Aim of this experiment: find the biaxial strain in the (10-10) plane that brings the density of SiO2 (P6_222) to 2.360 g/cm³ (tolerance 0.005 g/cm³). Method: PET-OMat-S, as implemented in UPET 0.3.1. In this protocol, the allowed settings are fixed to -2.4, -1.2, 0, +1.2 and +2.4 %. Intermediate settings cannot be run.

We begin with -2.4 %, which yields 2.430 g/cm³. Known from physics: stretching a crystal usually lowers its density. With the current value too high, the search moves to -1.2 % and obtains 2.401 g/cm³.

A straight line through the two latest points gives about +0.5 %. We run the nearest available setting, 0 %, and get 2.372 g/cm³. Since the last step moved toward the target but fell short, we continue in the same direction to +1.2 %, which yields 2.345 g/cm³. The target of 2.360 g/cm³ is enclosed by the results for 0 % and +1.2 %, two neighbouring settings, but the tolerance is met by neither. The nearer result belongs to 0 % and is 2.372 g/cm³. If one joins the two results by a straight line, it crosses the target at about +0.5 %.

Below, the runs described in this section are listed in the order in which they were done.

| strain (%) | density (g/cm³) |
|---|---|
| -2.4 | 2.430 |
| -1.2 | 2.401 |
| 0 | 2.372 |
| 1.2 | 2.345 |